Among 12 crystals that contain silver, one is sought whose maximum atomic spin moment equals 0.466 μB to within 0.100 μB. Candidates are calculated one by one with PBE in CP2K 2026.2. Relaxation of the structures was done separately, with PBEsol, before the present calculations.

The table lists the density of states near the Fermi level of each candidate, taken from earlier calculations.

| candidate | structure | DOS within 0.2 eV of the Fermi level (states/eV per atom) |
|---|---|---|
| Al4Co2NiAg | Pmmm | 0.39 |
| MnNiAgGe | F-43m | 0.44 |
| Mn2AgAuAs2 | P-4m2 | 0.43 |
| MnAg3 | Pmm2 | 0.48 |
| MnAgO2 | R-3m | 0.50 |
| Fe2Co4AgSi | R-3m | 0.50 |
| MnAgPtGe | F-43m | 0.33 |
| LuCo3Ag2 | P6/mmm | 0.81 |
| Ni2AgAu | Pmm2 | 1.16 |
| Ag3Ir | Pmm2 | 0.71 |
| MnAlAgPt | F-43m | 0.43 |
| CoCu2Ag | R3m | 0.61 |

Previous results for crystals that contain silver relate the two properties. Those with a higher density of states near the Fermi level mostly have a smaller maximum atomic spin moment, and this directs the choice.

The calculation for CoCu2Ag, the first candidate, yields 1.784 μB. Since the value is too high, the search moves to a higher density of states near the Fermi level. LuCo3Ag2, with 0.81 states/eV per atom, gives 1.521 μB. To bring the value down, a candidate with a higher density of states near the Fermi level is taken: Ni2AgAu, at 1.16 states/eV per atom. The result is 0.437 μB. The result matches the target of 0.466 μB within the tolerance. This crystal is the one looked for.